Which of 15 crystals of space group P4/mmm has an elastic constant C33 of 288 GPa, within 20 GPa? We calculate the elastic constant C33 with PET-OMat-S in UPET 0.3.1, one candidate at a time.

Earlier calculations provide the volume per atom of every candidate, as listed here.

| candidate | volume per atom (Å³) |
|---|---|
| Ti2NiRu | 14.1 |
| Sr2CrCuO4 | 14.0 |
| Cs2GePbCl6 | 34.3 |
| Ti2Al5Co | 14.9 |
| InCu2Au | 15.8 |
| Sr2MnPtO6 | 12.6 |
| Zn2AlCu3 | 13.0 |
| Zr3HfN4 | 12.0 |
| Li3Mn | 16.6 |
| TaAl | 16.8 |
| CoNi9Pt2 | 11.7 |
| Mg6Zn2BN | 17.3 |
| TaCrC2 | 10.3 |
| FeNi | 11.2 |
| Al5FeCu4 | 12.9 |

Earlier results show that, for crystals of space group P4/mmm, the elastic constant C33 is mostly lower where the volume per atom is larger. This is the rule we use to pick candidates.

1. The search opens with Li3Mn, whose calculated elastic constant C33 is 31 GPa.
2. We are too low, which points to a crystal with a smaller volume per atom. With 11.2 Å³, FeNi fits, and it gives 283 GPa.

That makes this crystal the one we wanted, and the search is done.